Ge2Sb2Te5 (P-3m1): solving for the biaxial strain in the (0001) plane that yields a given density

We want to find the biaxial strain in the (0001) plane at which Ge2Sb2Te5 (P-3m1) has a density of 6.455 g/cm³, give or take 0.020 g/cm³. The runs use rev-vdW-DF2 in Quantum ESPRESSO. The settings available for a run are -3, -2, -1 and 0 %, and nothing in between.

To begin, we calculate at −1 %. The result is 6.360 g/cm³.

The current result is too low. It is known that stretching a crystal usually lowers its density, so the search continues with −3 %. This gives 6.502 g/cm³.

A linear estimate from the last two runs suggests −2.3 %. The nearest setting on offer is −2 %, and it gives 6.426 g/cm³.

The search ends without a match. The target 6.455 g/cm³ lies between the results for −3 % and −2 %, which are neighbouring settings, but neither result is within the tolerance. The closest is −2 %, with 6.426 g/cm³. A straight line between the two results reaches the target at about −2.4 %.